The question is which pressure gives SrSnO3 (Imma) a lattice parameter b of 7.885 Å, to within 0.008 Å, and it is answered by PBEsol calculations in VASP 6.6.1. Here the available settings are 0, 2.5, 5, 7.5 and 10 GPa, and results exist for no others.

A first calculation at 7.5 GPa yields 7.924 Å. We know that pressure usually shortens the lattice parameters. With the value so far too high, this tells us to continue with 10 GPa, and that run yields 7.885 Å. The result agrees with 7.885 Å to within the tolerance, and no further runs are needed.